At what pressure does the lattice parameter c of ThAu2 (P6/mmm) reach 3.29 Å, within 0.01 Å? Calculations with PBEsol in the unnamed plane-wave code answer this. Only 0, 1.5, 3, 4.5 and 6 GPa are open to calculation.

The first setting tried is 0 GPa. It yields 3.37 Å. The value so far is too high. Since pressure usually shortens the lattice parameters, the next setting is 3 GPa. It gives 3.31 Å. By a linear estimate, the target lies at about 4.0 GPa. The closest available setting is 4.5 GPa, and it gives 3.29 Å. This is within the tolerance. The search ends.